We search for the pressure at which the volume per atom of InP (zinc blende) equals 24.678 Å³ within 0.090 Å³, using PET-OMAD-S in UPET 0.3.1. Runs can only be done at 0, 2, 4 and 6 GPa. Nothing in between is available.

The search begins at 0 GPa, with a result of 25.423 Å³. So far the result is too high. It is known that pressure lowers the volume per atom. This points to 4 GPa as the next setting, and it gives 24.069 Å³. The linear estimate from the last two runs puts the target near 2.2 GPa. We run at 2 GPa, the closest setting, and obtain 24.683 Å³. This lies within the tolerance, and the search ends.

The following table summarizes every run so far, in chronological order.

```
pressure (GPa),volume per atom (Å³)
0,25.423
4,24.069
2,24.683
```